### Biaxial strain in the (001) plane as a handle on the volume per atom of InAu2Pd (P4/mmm)

Let's find, for InAu2Pd (P4/mmm), the biaxial strain in the (001) plane at which the volume per atom is 16.86 Å³, allowing 0.01 Å³ either way. The calculations are done with PBEsol in VASP 6.6.1. Before guessing, remember that the setting can only be -3, -2, -1 and 0 %, because those are the runs we are able to do.

First we try -2 %, which gives 16.95 Å³. We are too high at this point. The physics helps here: stretching a crystal usually gives it more volume. So we move to -3 %, and that gives 16.86 Å³. That is within the tolerance, so we stop.